For CdS (wurtzite), the band gap should reach 1.62 eV, within 0.10 eV. The share of Cd replaced by Zn needed is found with PBE in SIESTA. The choice is limited to 0, 16.7, 66.7, 83.3 and 100 %, since runs are possible only there.

Starting at 100 %, the value is 2.25 eV.

At the first setting, which lies at one end of those available, the value is too high. It follows that the next candidate is 66.7 %. This run gives 1.83 eV.

Since the last step fell short, the search moves on to 16.7 %, which gives 1.35 eV.

The search ends without a match. Settings 16.7 % and 66.7 % are neighbours whose results enclose 1.62 eV, yet both miss the tolerance. The best available is 66.7 % (1.83 eV), and interpolating between the two gives about 45 %.